Search among crystals that contain tin for a given band gap

Sought: a crystal, out of 10 crystals that contain tin, whose band gap is within 0.1 eV of 4.2 eV. Method: PBE+D3(BJ). Program: ABINIT 10.8.3. One candidate per run. All structures had been relaxed with PBEsol before these calculations.

Candidates and their known mean atomic mass:

\begin{tabular}{lr}
\hline
candidate & mean atomic mass (u) \\
\hline
CaAl2SnO6 (R-3) & 30.9 \\
CaSnB2O6 (R-3) & 27.6 \\
Cs2BaSnI6 (P4/m) & 128.3 \\
SiSnC2 (R3m) & 42.7 \\
K2SnPbO3 (C2) & 64.6 \\
Cs2SnPbI6 (P4/m) & 135.3 \\
SnC (P6\_3mc) & 65.4 \\
Si3Sn2C5 (R3m) & 38.2 \\
Cs2SnI6 (Fm-3m) & 127.3 \\
Cs2SnPbI4Br2 (Pmmm) & 125.9 \\
\hline
\end{tabular}

In earlier results for crystals that contain tin, mean atomic mass and band gap mostly move in opposite directions, with a higher mean atomic mass corresponding to a smaller band gap. Candidates are chosen accordingly. Starting with SnC gives 0.9 eV. The value is below the target. The next candidate, CaAl2SnO6, has a lower mean atomic mass (30.9 u) and gives 4.1 eV. This meets the target within the tolerance, and the search among the crystals ends here.